Which share of N replaced by C puts the lattice parameter a of Sc2Al3GaN6 (Amm2) at 4.3078 Å, allowing 0.0010 Å either way? Runs with PBEsol in VASP 6.6.1 provide the answer. The calculations could be run only at 0, 4.17, 8.33 and 16.67 %.

A first run at 4.17 % returns 4.3012 Å.

Too low, then. One point alone does not reveal the direction, so the next run is at 8.33 %. It returns 4.3079 Å. The value falls within the tolerance. With two runs, the search is complete.